At which biaxial strain in the (0001) plane does the band gap of La3YO6 (R-3) reach 3.827 eV, within 0.005 eV? This is answered by calculations with PBE in VASP 6.6.1. For this question, the available settings are -3, -2, -1 and 0 % only.

Starting at 0 %, the calculation gives 3.868 eV. An extreme setting was used first, and the value it produced is above the target. Because no setting lies further out, the search proceeds inward to −1 %, which gives 3.842 eV.

The last two results, joined by a straight line, meet the target at about −1.6 %. At −2 %, the available setting closest to this, the result is 3.817 eV. The search ends without a match. Between the neighbouring settings −2 % and −1 % the result passes the target of 3.827 eV, yet both results lie outside the tolerance. −2 % comes closest, at 3.817 eV. Linear interpolation puts the target at about −1.6 %.

The table below lists all runs described above, in the order in which they were made.

| strain (%) | band gap (eV) |
|---|---|
| 0 | 3.868 |
| −1 | 3.842 |
| −2 | 3.817 |